### Tuning the density of InAgSe2 (I-42d) by pressure

Target: a density of 6.3 g/cm³ for InAgSe2 (I-42d), to within 0.1 g/cm³. Variable: pressure. Calculations: PBEsol, Quantum ESPRESSO. Calculations are available only at 0, 1.5, 3 and 6 GPa.

Starting at 0 GPa, the value obtained is 5.8 g/cm³. It is known that pressure raises the density. As the value so far is too low, the search continued with 3 GPa. The result was 6.1 g/cm³. By a linear estimate from the two latest runs, the target lies at about 5.0 GPa. The run is made at 6 GPa, the nearest possible setting, and gives 6.3 g/cm³. This satisfies the tolerance for the target value 6.3 g/cm³, and the search ends after three runs.

The table below gives every run in chronological order.

```
pressure (GPa)  density (g/cm³)
0                           5.8
3                           6.1
6                           6.3
```